At what biaxial strain in the (0001) plane does the density of ZrTi4V2N7 (R3m) reach 5.955 g/cm³, within 0.009 g/cm³? We answer this with PET-OMat-S calculations in UPET. The calculations can be done at -1, 0, +1 and +2 %. No other settings are available.

The first try is at 0 %, and it gives 5.888 g/cm³. With the value too low, we look to what we know: stretching a crystal usually lowers its density. This points to −1 %, which gives 5.954 g/cm³. This is close enough to the target of 5.955 g/cm³, and we stop after two runs.